Screening crystals that contain boron for a target formation energy

Which of 16 crystals that contain boron has a formation energy of −0.6485 eV/atom, within 0.0300 eV/atom? The candidates are calculated one by one with PET-OMat-S in UPET 0.3.1.

Earlier calculations provide the mean nearest-neighbour distance for each candidate, as given in the following table.

| candidate | structure | mean nearest-neighbour distance (Å) |
|---|---|---|
| AgBS2 | R3m | 2.01 |
| Fe2NiPdB2 | Cm | 2.10 |
| AlFe2B2 | Cmmm | 2.00 |
| AlGa2B3N6 | Cm | 1.65 |
| YB12 | Fm-3m | 1.80 |
| Sc4InB2N7 | Cm | 1.87 |
| CoRuB2 | I-4m2 | 1.98 |
| Ru8Ge2BP | I4mm | 2.29 |
| CoPdB2 | I-4m2 | 1.99 |
| AlInB6N8 | Cm | 1.56 |
| AlBPN | Cm | 1.80 |
| In2BSb3 | Imm2 | 2.50 |
| Ta2NbB2 | P4/mbm | 2.24 |
| Al2InB3As6 | Cm | 2.21 |
| AlAuRu3B7 | Pm | 1.97 |
| Fe3NiB2 | Cmcm | 2.13 |

Earlier results for crystals that contain boron show that those with a larger mean nearest-neighbour distance mostly have a higher formation energy. This guides the choice of candidates.

The first candidate is CoRuB2, whose formation energy comes out as −0.2400 eV/atom.

The result lies above the target. Moving to a smaller mean nearest-neighbour distance, the next candidate is AlGa2B3N6, at 1.65 Å, and it gives −0.6474 eV/atom.

This crystal is therefore the one sought, and the search ends.